Goal: find one of 11 crystals of space group R-3c that contain oxygen with a minimum direct gap of 2.662 eV, within 0.100 eV. Candidates are calculated one by one with r2SCAN in the unnamed plane-wave code.

Below is the formation energy for each candidate. These values come from earlier calculations.

```
candidate,formation energy (eV/atom)
ScAlO3,-3.4835
Lu2O3,-3.8264
LaGaO3,-2.9662
LiBiO3,-1.3092
Sc2O3,-3.8353
Al2O3,-3.3107
ScBO3,-3.2805
TeO3,-0.9322
AlGaO3,-2.5846
GaInO3,-1.8463
GaBO3,-2.3436
```

In earlier results for crystals of space group R-3c that contain oxygen, the formation energy and the minimum direct gap mostly move in opposite directions. A higher formation energy points to a smaller minimum direct gap. This guides the search.

1. First we calculate LiBiO3. The minimum direct gap is 1.143 eV.
2. Too low. We pick a candidate with a lower formation energy, GaBO3 (-2.3436 eV/atom). The result is 5.036 eV.
3. A straight line through the last two results puts the target at a formation energy of about -1.7128 eV/atom. Among those left, GaInO3 comes nearest (-1.8463 eV/atom). It gives 2.182 eV.

No crystal was found. The formation energy of the wanted crystal is expected to lie between -2.3436 eV/atom and -1.8463 eV/atom, given the results and the rule that guided the search. None of the remaining candidates falls there. The nearest value came from GaInO3: 2.182 eV. The search used three runs in total.